This search fixes the share of Co replaced by Ni for which Co2Cu3 (R-3m) reaches a distance to the site's neighbours of 2.5336 Å, give or take 0.0006 Å. Calculations: PBE, the unnamed code. The setup allows runs at 0, 7.14, 12.5 and 25 % and at no other settings.

First run at 0 %: 2.5347 Å. The value from the first run, at an end of the range, is too high. The search therefore continues on the remaining side with 12.5 %, and the result is 2.5305 Å. The target lies between the results at 0 % and 12.5 %, so we run next at 7.14 %, between them. It gives 2.5332 Å. The value is close enough to 2.5336 Å, so the search closes after three runs. An interpolation between the runs puts an exact 2.5336 Å near 5.24 %.